**Tuning the minimum direct gap of Li3N (P6/mmm) by strain along [0001] under uniaxial stress**

Li3N (P6/mmm), minimum direct gap. Want 1.26 eV, within 0.01 eV. Will scan strain along [0001] under uniaxial stress. PBEsol calculations in VASP 6.6.1. The available settings are -1, -0.5, 0, +0.5 and +1 %. Nothing in between can be run.

First calculation at 0 % gives 1.29 eV. Over the target. A second setting is needed, -0.5 %. Result is 1.32 eV. A line through the last two points hits the target near +0.50 %. Closest option is +0.5 %. Got 1.26 eV. This is within the tolerance of the target. The search ends.

Full list of runs, in sequence:

```
strain (%)  minimum direct gap (eV)
0                              1.29
-0.5                           1.32
0.5                            1.26
```